We looked for the biaxial strain in the (001) plane that brings the volume per atom of Ti3VSi8 (Amm2) to 13.644 Å³ (tolerance 0.020 Å³), calculating with PET-OMat-S in UPET 0.3.1. Only -2.4, -1.6, -0.8 and 0 % can be used as settings for the runs.

The run at 0 % comes out at 14.049 Å³. Because stretching a crystal usually gives it more volume, a result that is too high calls for a move towards −1.6 %. That run gives 13.778 Å³. Linearly, the target should lie near −2.39 %. The closest setting available is −2.4 %, and it gives 13.646 Å³. Close enough to 13.644 Å³, so the search is complete.

Every run mentioned above appears in the table that follows, listed in order of calculation.

```
strain (%)	volume per atom (Å³)
0	14.049
-1.6	13.778
-2.4	13.646
```